**Picking from crystals that contain boron by longitudinal speed of sound**

Goal: which of 10 crystals that contain boron has a longitudinal speed of sound of 7.746 km/s, within 0.200 km/s? Longitudinal speed of sound calculated one candidate at a time, with LDA in SIESTA 5.4.2.

Below is the mean nearest-neighbour distance for every candidate, taken from earlier calculations.

```
candidate,structure,mean nearest-neighbour distance (Å)
BSbO4,I4_1/amd,1.58
BP,wurtzite,1.95
GaBP2,P-4m2,2.10
B2PN,P-4m2,1.72
InBP2,P-4m2,2.16
BP,zinc blende,1.96
BN,wurtzite,1.55
B2AsN,P-4m2,1.76
B2PN,P3m1,1.68
B2SbAs,P-4m2,2.14
```

Among crystals that contain boron, earlier results link a larger mean nearest-neighbour distance to a lower longitudinal speed of sound in most cases. The choice follows this.

1. First candidate: B2PN (P3m1). Longitudinal speed of sound: 12.406 km/s.
2. Too high. Next comes BP (zinc blende), whose mean nearest-neighbour distance is larger at 1.96 Å. Its result is 11.292 km/s.
3. Over target, so larger mean nearest-neighbour distance next. Candidate InBP2, mean nearest-neighbour distance 2.16 Å. Result: 6.397 km/s.
4. From the last two results, a straight line points to a mean nearest-neighbour distance of about 2.10 Å. Ran GaBP2 (2.10 Å): 7.862 km/s.

So this crystal meets the target of 7.746 km/s. Search finished after four runs.